This search sought the share of Mo replaced by Ta giving WMo3N4 (P-6m2) a mean nearest-neighbour distance of 2.166 Å, within 0.002 Å. All runs used PBEsol with the unnamed plane-wave code. Runs were possible only at 0, 33.3, 66.7 and 100 %.

Run 1 was made at 100 % and gave 2.200 Å.

Since the opening run sat at the edge of the available settings and came out too high, only one direction was left to search. 66.7 % followed and returned 2.185 Å.

A straight line through the last two runs reached the target at about 25 %. The nearest available setting, 33.3 %, gave 2.166 Å.

The run at 33.3 % gave 2.166 Å, which met the target of 2.166 Å. In total, three runs were made.

All runs described above are listed below in the order in which they were made.

| share replaced (%) | mean nearest-neighbour distance (Å) |
|---|---|
| 100 | 2.200 |
| 66.7 | 2.185 |
| 33.3 | 2.166 |